# Adjusting strain along [110] under uniaxial stress to bring Na3As (Fm-3m) to a target volume per atom

For Na3As (Fm-3m) I look for the strain along [110] under uniaxial stress that brings the volume per atom to 22.171 Å³, give or take 0.006 Å³, using PBEsol in GPAW 26.7.0. Runs are possible at -1.5, -1, -0.5 and 0 % only, so I have to work with those points.

I start at 0 %, which gives 22.293 Å³. The last result is too high, and stretching a crystal usually gives it more volume. I therefore chose −1 % as the next setting. Result: 22.211 Å³.

From a straight line through the last two runs the target should lie at about −1.49 %. At −1.5 %, the closest I can use, I get 22.171 Å³. The result matches the target of 22.171 Å³ closely enough, so I end the search.